We look among 11 crystals that contain nitrogen for one with a minimum direct gap of 4.0 eV, within 0.2 eV. The minimum direct gap is calculated for one candidate at a time, with PBE0@PBE in GPAW 26.7.0. We used structures relaxed with PBEsol. The mean atomic mass is known for every candidate. It is listed below.

```
candidate,structure,mean atomic mass (u)
Al2In5N7,C2,51.87
ZnSiN2,Pna2_1,30.37
AlGa2N3,I-4m2,34.74
Ca6SbPN2,P4/mmm,42.12
Hf3Sn3N8,R3,71.69
MgZnSi2N4,P2_1,25.24
AlGaIn6N8,Pm,56.11
Al2Ga3InN6,Cm,38.50
YAl2GaN4,P-42m,33.58
SiGeSnN4,Cm,39.35
SiGe5N8,R-3m,35.95
```

Among crystals that contain nitrogen, those with a higher mean atomic mass mostly have a smaller minimum direct gap, according to earlier results. The search uses this trend. A first calculation, for AlGaIn6N8, gives 1.7 eV. Since the value is too low, we try SiGe5N8. Its mean atomic mass of 35.95 u is lower. The result is 4.1 eV. The result is close enough to 4.0 eV, so this is the crystal looked for.